**Biaxial strain in the (11-20) plane as a means of setting the volume per atom of GaIn3AsN3 (P3m1)**

The aim here is to find the biaxial strain in the (11-20) plane for which GaIn3AsN3 (P3m1) has a volume per atom of 17.298 Å³, within 0.020 Å³, using PBEsol calculations in the unnamed plane-wave code. Runs are limited to -1, 0, +1 and +2 %, and no intermediate settings are available.

The first run, at 0 %, gives 16.972 Å³.

Physically, stretching a crystal usually gives it more volume. As the value so far is too low, the next run was made with +1 %, which yields 17.100 Å³.

Drawing a straight line through the two most recent points gives about +2.5 % for the target. The closest setting we can use is +2 %, and it yields 17.294 Å³.

This agrees with the target of 17.298 Å³ within the tolerance, and the search ends after three runs.